Which of 13 crystals that contain nitrogen gives a band gap of 4.1 eV? We accept results within 0.2 eV. Calculations use LDA in PySCF, one candidate at a time. Before these calculations, all structures had been relaxed with r2SCAN+rVV10.

The table below gives the known mean atomic mass of each candidate.

\begin{tabular}{lrr}
\hline
candidate & structure & mean atomic mass (u) \\
\hline
BN & P-6m2 & 12.4 \\
InBN2 & P3m1 & 38.4 \\
BN & Fmm2 & 12.4 \\
BN & wurtzite & 12.4 \\
Al2GaB3N6 & P3m1 & 20.0 \\
ScBN2 & P3m1 & 20.9 \\
Al2B2SbN3 & P-6m2 & 29.9 \\
Al2B2PN3 & P-6m2 & 18.6 \\
Ga2BN3 & Amm2 & 32.0 \\
B2PN & Amm2 & 16.7 \\
InBN2 & P-62m & 38.4 \\
InB2N3 & P-6m2 & 29.7 \\
GaBN2 & P3m1 & 27.1 \\
\hline
\end{tabular}

Earlier results for crystals that contain nitrogen show a trend. Those with a higher mean atomic mass mostly have a smaller band gap. We use this to guide the choice.

The first candidate is Al2B2PN3. Its band gap comes out as 0.3 eV. The value falls short. BN (P-6m2) has a lower mean atomic mass, namely 12.4 u. We calculate it and get 4.2 eV. This is the crystal the search was after. It took two runs to find it.